Crystals that contain indium: locating a crystal with a prescribed band gap

Among 11 crystals that contain indium, the aim was to find one with a band gap of 4.60 eV within 0.10 eV. The band gap was calculated for one candidate at a time with G0W0@PBE in VASP 6.6.1. These calculations were performed on structures previously relaxed with PBEsol. The search was guided by the known mean atomic mass of each candidate, given in the table below.

```
candidate   structure  mean atomic mass (u)
ScInO3            R-3                 41.55
Al2In2As3P       Fmm2                 67.42
GaIn2P3          P3m1                 65.38
LiInC        P6_3/mmc                 44.59
Li2ScInO4       I-4m2                 29.71
Al3Ga2InN6       P3m1                 34.94
YSc2InN4         Pmm2                 43.71
VInC2          P6_3mc                 47.45
AlGaInAs3        P3m1                 72.72
Ga2InN3         I-4m2                 49.38
Al2Ga3InP6         Cm                 46.98
```

The choice was guided by earlier results for crystals that contain indium, in which a higher mean atomic mass mostly went with a smaller band gap. Starting with GaIn2P3, we obtained 1.23 eV. As the last result was too low, the search moved to a lower mean atomic mass and took Li2ScInO4 (29.71 u), giving 4.61 eV. This crystal met the requirement, and the search ended after two runs.